Among 13 crystals that contain tellurium, one with a volume per atom of 9.70 Å³, within 0.90 Å³, is sought. Calculations use PET-OMat-S in UPET 0.3.1, one candidate per run. Known mean atomic mass for all candidates is listed below.

```
candidate,structure,mean atomic mass (u)
In2Sb2Te4SeS,Imm2,109
GeSb2Te2Se2,I-4m2,104
CdSn2TeSe2,Imm2,106
Bi3Sb2Te5,R-3m,151
Cd4Te3Se,P6_3mc,114
Li2GeTeO6,R3,31
Sn6Te3Se2S,C2/m,107
Mg4HgTe5,I-4,94
Cu3SbTe3S,Cm,91
Fe2TeO6,P4_2/mnm,37
Ge2SnTe3,I4/mmm,108
Co2Pd2Te2SeS,P3m1,87
Co3Sn2TeSe,R3m,89
```

The choice is guided by earlier results for crystals that contain tellurium: where the mean atomic mass is higher, the volume per atom is mostly larger as well.

CdSn2TeSe2 is calculated first and gives 28.25 Å³.

The value is too high. Li2GeTeO6, whose mean atomic mass is lower at 31 u, gives 9.78 Å³.

The result lies within the tolerance, so the search stops at this crystal.